### The mean nearest-neighbour distance of InP (wurtzite) as a function of strain along [0001] under uniaxial stress

For InP (wurtzite), the mean nearest-neighbour distance depends on the strain along [0001] under uniaxial stress. We look for the setting that gives 2.560 Å, within 0.001 Å, using r2SCAN in VASP. Runs can only be made at -1, 0, +1 and +2 %.

At 0 %, the starting point, the value comes out as 2.555 Å.

Here the result is too low. Since stretching a crystal usually moves its atoms apart, we can tell where to look rather than guess. The next run uses +2 %, and it yields 2.560 Å.

That is close enough to 2.560 Å, and we can stop here.